Out of 14 crystals of space group I-4, we look for a crystal whose transverse speed of sound comes to 3.021 km/s, allowing 0.090 km/s. Its transverse speed of sound is computed candidate by candidate with SevenNet-l3i5 in SevenNet.

From earlier calculations, we know the mean nearest-neighbour distance of each candidate. The values are collected in the table below.

| candidate | mean nearest-neighbour distance (Å) |
|---|---|
| MgBePb2As4 | 2.4429 |
| Mg4ScNbO8 | 1.9209 |
| BaSrTiSnO6 | 2.1544 |
| Al2Ga5InP8 | 2.3916 |
| W2SiGeO8 | 1.8142 |
| SrCaW2O8 | 1.9462 |
| Zn2SiGeP4 | 2.3030 |
| LiSiBS4 | 2.0457 |
| CdHg4Te4Se | 2.8087 |
| Mg2HfSiAs4 | 2.4825 |
| YMg4NbO8 | 1.9261 |
| ZrSi4C5 | 1.9160 |
| LuYV2O8 | 1.8547 |
| Ga2CuAuSe4 | 2.4683 |

Among crystals of space group I-4, a larger mean nearest-neighbour distance has mostly gone together with a lower transverse speed of sound in earlier results, and the search uses this to decide which candidate to try.

Taking Ga2CuAuSe4 first, we obtain 1.638 km/s. That result is too low, so a crystal with a smaller mean nearest-neighbour distance comes next: SrCaW2O8, whose mean nearest-neighbour distance is 1.9462 Å. It gives 2.092 km/s. Being below the target, the result points toward a smaller mean nearest-neighbour distance, so we calculate LuYV2O8 (1.8547 Å) and find 3.115 km/s. Because the last value is too high, the next candidate should have a larger mean nearest-neighbour distance. ZrSi4C5, at 1.9160 Å, is chosen and yields 4.797 km/s. ZrSi4C5 brings the value further from the target, contrary to the guide. The mean nearest-neighbour distance is therefore not all that counts, and the search continues. Since the value lies above the target, we turn to a crystal with a larger mean nearest-neighbour distance, namely YMg4NbO8 with 1.9261 Å, and obtain 2.853 km/s. The result falls short of the target. We therefore choose Mg4ScNbO8, with its smaller mean nearest-neighbour distance of 1.9209 Å, and the calculation gives 3.060 km/s. This crystal is therefore the one the search was looking for.